## Screening crystals that contain niobium for a given Young's modulus

Which of 10 crystals that contain niobium has a Young's modulus of 60 GPa, within 10 GPa? The Young's modulus is calculated with PET-OMAD-S in UPET 0.3.1, one candidate at a time.

Each candidate's formation energy is known from earlier calculations and appears in the following table.

| candidate | formation energy (eV/atom) |
|---|---|
| HfTa2NbC4 (Pmm2) | -0.7846 |
| Ta2NbC3 (I4/mmm) | -0.6722 |
| TiNbSi4 (F222) | -0.6706 |
| NbP (rock salt) | -0.6774 |
| TaNbC2 (Pm) | -0.1628 |
| Ta2Nb2VN5 (C2/m) | -1.1490 |
| TaNb (P4/mmm) | 0.0013 |
| Nb2V2CN3 (P4mm) | -0.9958 |
| NbCu3S4 (I-42m) | -0.5545 |
| NbAl2Ru (I-4m2) | -0.3546 |

Among crystals that contain niobium, a higher formation energy mostly goes with a lower Young's modulus, according to earlier results. The choice of candidate follows this. NbAl2Ru comes first. Its Young's modulus is 148 GPa. Too high, so the search moves to a higher formation energy. TaNbC2, at -0.1628 eV/atom, gives 313 GPa. Contrary to the rule of thumb, TaNbC2 lands further from the target. Formation energy alone does not decide the outcome, and the search continues. Since the value is too high, TaNb follows, with its higher formation energy of 0.0013 eV/atom. The result is 63 GPa. It is therefore the crystal that was sought, and no further candidates need checking.